This section searches 12 crystals of space group Cmc2_1 that contain oxygen for one with an effective hole mass of 1.378 mₑ, within 0.100 mₑ, calculating one candidate at a time with PBEsol in VASP.

For each candidate, earlier calculations provide the minimum direct gap:

| candidate | minimum direct gap (eV) |
|---|---|
| Mg3Ti2O7 | 2.89 |
| BaMo2Se2O11 | 2.48 |
| Na2GeO3 | 3.32 |
| Ti3N2O3 | 1.80 |
| La2ZrTiO7 | 3.14 |
| Li2SiO3 | 5.46 |
| La2Hf2O7 | 3.98 |
| In4CO4 | 1.10 |
| LuTaO4 | 3.77 |
| Ge3N2O3 | 1.35 |
| Li2SnO3 | 2.08 |
| Sr2Nb2O7 | 2.77 |

Among crystals of space group Cmc2_1 that contain oxygen, a larger minimum direct gap has mostly gone with a larger effective hole mass in earlier results, and the search uses this as a guide.

First comes Sr2Nb2O7, whose effective hole mass comes out as 1.851 mₑ. Too high. Moving to a smaller minimum direct gap, the next choice is BaMo2Se2O11 (2.48 eV), which yields 3.734 mₑ. Contrary to the rule of thumb, the result for BaMo2Se2O11 is further from the target. The minimum direct gap alone does not settle the matter, and the search proceeds. With the value above the target, In4CO4 is tried next for its smaller minimum direct gap of 1.10 eV. The result is 0.513 mₑ. Next is Ge3N2O3, with a minimum direct gap of 1.35 eV, closest among the remaining candidates to the estimate of 1.47 eV from a straight line through the last two results. It gives 0.946 mₑ. With the value below the target, Ti3N2O3 is tried next for its larger minimum direct gap of 1.80 eV. The result is 1.389 mₑ. The target of 1.378 mₑ is met within the tolerance by this crystal, and no further candidates are needed.